We search 14 crystals with the spinel structure for a minimum optical phonon frequency of 76.5 cm⁻¹, allowing a tolerance of 4.0 cm⁻¹. Each candidate is treated individually with VASP 6.6.1 at the PBE level. The bulk modulus of each candidate, known from earlier calculations, is listed below.

```
candidate  bulk modulus (GPa)
In2CdO4                126.45
Mg2ZrO4                142.12
ZnAl2O4                188.59
Y2CdSe4                 51.77
CaLu2S4                 61.10
Mg2SnO4                141.48
Sc2ZnO4                147.84
Ga2CdO4                154.24
ZnIn2O4                134.89
Lu2ZnS4                 70.12
La2CdS4                 53.12
Al2CdTe4                46.58
CdAl2O4                174.00
HgAl2Se4                62.04
```

Earlier results for crystals with the spinel structure show that those with a higher bulk modulus mostly also have a higher minimum optical phonon frequency. This tendency guides the choice of candidates.

Calculation of the minimum optical phonon frequency of CaLu2S4, the first candidate, gives 51.2 cm⁻¹. The result being too low, the search proceeds to Lu2ZnS4, whose bulk modulus of 70.12 GPa is higher. It returns 49.3 cm⁻¹. Contrary to the rule of thumb, Lu2ZnS4 moved the result away from the target. Evidently the bulk modulus does not account for everything, and the search goes on. With the result too low, ZnIn2O4 is selected for its higher bulk modulus (134.89 GPa). Its calculated value is 76.2 cm⁻¹. With this result, the desired crystal has been found after three runs in total.